This section describes a search among 10 crystals of space group P2_1/c for a minimum direct gap of 3.1 eV, with a tolerance of 0.1 eV. Calculations are performed with PBE+D3(BJ) in the unnamed code, one candidate at a time.

Earlier calculations provide the mean nearest-neighbour distance for each candidate. These values are collected below.

| candidate | mean nearest-neighbour distance (Å) |
|---|---|
| NaNbCl6 | 2.4143 |
| AsCl5 | 2.2016 |
| SiS2 | 2.1382 |
| HfSe2 | 2.6661 |
| NbCl5 | 2.2927 |
| PCl5 | 2.0767 |
| As2O3 | 1.8123 |
| HfO2 | 2.0804 |
| ZrS2 | 2.5379 |
| AsPS3 | 2.1690 |

In earlier results for crystals of space group P2_1/c, the minimum direct gap is mostly smaller when the mean nearest-neighbour distance is larger. The selection of candidates is based on this.

As the first candidate, AsPS3 is calculated, and its minimum direct gap comes out as 2.0 eV.

A smaller mean nearest-neighbour distance is sought in the next candidate because the last result lies below the target. This leads to As2O3, with 1.8123 Å, which gives 3.9 eV.

This result is above the target, so a crystal with a larger mean nearest-neighbour distance is taken next: HfO2, whose mean nearest-neighbour distance is 2.0804 Å. It gives 4.1 eV.

The calculation of HfO2 does not follow the rule of thumb, as the result moved away from the target. Other factors besides the mean nearest-neighbour distance are thus involved, and the search continues. A larger mean nearest-neighbour distance is sought in the next candidate because the last result lies above the target. This leads to SiS2, with 2.1382 Å, which gives 3.1 eV.

The target is thereby met within the tolerance, and this crystal is taken as the one looked for.